## Matching a target mean nearest-neighbour distance in Ga2In2AsP3 (Pmm2) by varying the strain along [100] under uniaxial stress

The strain along [100] under uniaxial stress is sought at which the mean nearest-neighbour distance of Ga2In2AsP3 (Pmm2) reaches 2.4074 Å, within 0.0007 Å. This is answered by calculations with LDA in CP2K 2026.2. Available settings: -2, -1, 0, +1 and +2 %. No other settings can be run.

The starting point is 0 %. There, 2.4126 Å is found. The present value is too high. The side to search is set by a known relation: stretching a crystal usually moves its atoms apart. Accordingly −1 % is used. It yields 2.4093 Å. From a linear estimate, the target is expected near −1.6 %. So −2 % is used, as the closest setting. The result is 2.4059 Å. No setting meets the tolerance. The target of 2.4074 Å lies between the results of −2 % and −1 %, which are neighbours among the available settings. Neither result is close enough. The nearest is obtained with −2 %, at 2.4059 Å. A straight line between the two results reaches the target at about −1.6 %.